Finding the pressure at which TaAlCu (Amm2) reaches a target volume per atom

The aim of this numerical experiment is to find the pressure at which the volume per atom of TaAlCu (Amm2) reaches 14.02 Å³, within 0.02 Å³, using PET-OMAD-S calculations in UPET 0.3.1. The setup permits computations at 0, 2, 4 and 6 GPa, and no further settings are included in the series.

At 0 GPa, the starting point of the search, the result is 14.20 Å³.

As the current result is too high and pressure lowers the volume per atom, the search continues on the side this indicates, with 4 GPa. That run gives 13.87 Å³.

A straight line through the last two runs reaches the target at about 2.2 GPa. The nearest available setting is 2 GPa, and there the calculation gives 14.03 Å³.

That is close enough to the target, so the search stops at this point, having taken three runs.